To find the biaxial strain in the (001) plane giving CaCO3 (Pnma) a minimum direct gap of 5.41 eV (tolerance 0.01 eV), a series of r2SCAN calculations was run in VASP. Settings other than -1.6, -0.8, 0, +0.8 and +1.6 % cannot be run.

The search starts at 0 %, with a result of 5.45 eV.

The value lies above the target. To fix the direction, a further run at −0.8 % is made. It gives 5.41 eV.

The deviation from the target is within the tolerance, which ends the search.